### A target maximum zone-centre phonon frequency without LO shift among crystals of space group Cmcm

Sought: a crystal among 11 crystals of space group Cmcm with a maximum zone-centre phonon frequency without LO shift of 512 cm⁻¹, to within 20 cm⁻¹. Calculations use PET-OMat-S in UPET 0.3.1, one candidate after another.

Each candidate's mean nearest-neighbour distance is known from earlier calculations and appears in the following table.

| candidate | mean nearest-neighbour distance (Å) |
|---|---|
| Fe2CoNi | 2.4275 |
| VB | 2.0151 |
| BaNiSeO | 2.3408 |
| Zr3BiN | 2.4434 |
| Si | 2.3533 |
| NbV2C | 2.2537 |
| K4Bi3 | 3.4336 |
| ZrGeH3 | 1.9108 |
| Co3SiGe | 2.3160 |
| CoB | 1.9512 |
| Na2PdAs2 | 2.7312 |

Among crystals of space group Cmcm, a larger mean nearest-neighbour distance mostly goes with a lower maximum zone-centre phonon frequency without LO shift, according to earlier results. The choice of candidate follows this.

Calculated first, ZrGeH3 gives a maximum zone-centre phonon frequency without LO shift of 1388 cm⁻¹. Too high, so the search moves to a larger mean nearest-neighbour distance. Na2PdAs2, at 2.7312 Å, gives 276 cm⁻¹. A linear estimate puts the target near a mean nearest-neighbour distance of 2.5571 Å, so Zr3BiN, the nearest remaining at 2.4434 Å, comes next. The result is 515 cm⁻¹. It is therefore the crystal that was sought, and no further candidates need checking.